For MgZnSeS (Pmm2), we look for the biaxial strain in the (010) plane at which the density comes to 3.474 g/cm³, within 0.007 g/cm³. Each run is a calculation with PET-OMat-S in UPET. Calculations are available only at the following settings: 0, +0.8, +1.6 and +2.4 %.

A first run at 0 % yields 3.561 g/cm³. The value so far is too high. Since stretching a crystal usually lowers its density, the next setting should lie on the side this indicates, so we try +0.8 %. It gives 3.525 g/cm³. A straight line through the last two runs reaches the target at about +1.93 %. The nearest available setting is +1.6 %, which gives 3.490 g/cm³. We are closer now, though not yet there, so we go on in the same direction to +2.4 %. This gives 3.454 g/cm³. Neither +1.6 % nor +2.4 % reaches 3.474 g/cm³ within the tolerance, although the target lies between their results and no setting lies between them. We therefore report +1.6 %, with 3.490 g/cm³, as the closest. Linear interpolation suggests the target would be met at about +1.96 %.